**Finding the number of layers at which WS2 (P6_3/mmc) reaches a given band gap**

The task is to find the number of layers for which the band gap of WS2 (P6_3/mmc) equals 1.08 eV, allowing 0.04 eV. Runs are done with PBE+D3(BJ) in VASP 6.6.1. The available settings are 1, 2, 3 and 4 layers. No runs are possible between or beyond them.

The first calculation, at 3 layers, comes out at 1.15 eV. Too high so far, and one run does not show which way to move. Second run at 1 layer: 1.93 eV.

The value moved the wrong way. Switched to the opposite side, 4 layers, which gives 1.06 eV. That meets the target of 1.08 eV within tolerance. No further runs needed.

The runs, tabulated in the order they were performed:

```
layers  band gap (eV)
3                1.15
1                1.93
4                1.06
```